The task in this entry is to find, among 8 crystals that contain oxygen, one whose longitudinal speed of sound is 6.158 km/s within 0.090 km/s. Each candidate is calculated separately with SevenNet-l3i5+D3(BJ) in SevenNet 0.13.0.

I list the candidates with their mean atomic mass, which is known in advance.

| candidate | mean atomic mass (u) |
|---|---|
| AlInCu2O4 (C2/m) | 41.6 |
| BaSrSO (R3m) | 68.3 |
| Mg2HfTiO6 (R3) | 37.1 |
| ScIn3O6 (R-3) | 48.5 |
| HfSiSn2O8 (Cmm2) | 47.7 |
| La5AlO9 (R3) | 57.7 |
| ZrHfTiSnO8 (P2) | 47.0 |
| Na2NbSbO6 (R-3) | 35.7 |

I choose candidates with the help of earlier results for crystals that contain oxygen: in these, the mean atomic mass and the longitudinal speed of sound mostly move in opposite directions, so a higher mean atomic mass points to a lower longitudinal speed of sound. For BaSrSO, the first candidate, the result is 4.551 km/s. To bring the value up I take ScIn3O6, whose mean atomic mass of 48.5 u is lower. It yields 6.215 km/s. This is the crystal I was looking for.